## Finding the pressure at which Cd3Te2Se (Imm2) reaches a target density

For Cd3Te2Se (Imm2), which pressure brings the density to 6.07 g/cm³, within 0.05 g/cm³? We calculate it with Stillinger-Weber, using LAMMPS 22 Jul 2025. The available runs are at 0, 2, 4 and 8 GPa only.

We start at 0 GPa and get 5.85 g/cm³. We are too low at the moment. We know that pressure raises the density. That points to 2 GPa, which gives 6.10 g/cm³. That is within the tolerance, so the search stops here.